Among 14 films with (11-20) faces, we look for a net spin moment per atom of 1.443 μB, allowing 0.070 μB. Candidates are calculated one after another with PBEsol in VASP. Earlier calculations provide the following mean nearest-neighbour distances for the candidates.

```
candidate        crystal structure                    film  mean nearest-neighbour distance (Å)
FeNi(11-20)                WC type                   4.9 Å                               2.3938
FeCo3Pd2(11-20)                  –  8 Å, Fe at the surface                               2.3890
CrAgS2(11-20)                  R3m                   5.2 Å                               2.3146
EuZn2AsP(11-20)               P3m1                   6.1 Å                               2.5019
Ni(11-20)                      hcp                   6.1 Å                               2.3614
RbGdSe2(11-20)                R-3m                   8.4 Å                               2.9178
CsNdTe2(11-20)                R-3m                   4.6 Å                               3.2028
MnPdTe2(11-20)               P-3m1                   4.1 Å                               2.6278
GdZnSi(11-20)                P-6m2                   6.1 Å                               2.5752
V2Te2S(11-20)                P-6m2                   5.6 Å                               2.3755
NiPt(11-20)                WC type                   8.0 Å                               2.4765
SrMn2P2(11-20)               P-3m1                   3.8 Å                               2.3703
CoPtO2(11-20)                 R-3m                   8.4 Å                               1.8894
Cr3Te2Se(11-20)              P-6m2                   7.6 Å                               2.6364
```

Earlier results for films with (11-20) faces show that those with a larger mean nearest-neighbour distance mostly have a larger net spin moment per atom, which guides our choice among them.

We start with Cr3Te2Se(11-20), which gives 1.981 μB. To bring the value down, the search moves to a smaller mean nearest-neighbour distance and takes FeNi(11-20) (2.3938 Å), which gives 1.767 μB. Drawing a straight line through the latest two results gives a mean nearest-neighbour distance of about 2.0265 Å. We calculate CoPtO2(11-20) (1.8894 Å) and obtain 0.140 μB. Fitting a straight line to the last two results gives a mean nearest-neighbour distance near 2.2934 Å. Running CrAgS2(11-20), at 2.3146 Å, yields 0.750 μB. The result is below the target. Next is FeCo3Pd2(11-20), with a larger mean nearest-neighbour distance of 2.3890 Å, giving 1.504 μB. This crystal fits the search, and no further candidates need to be checked.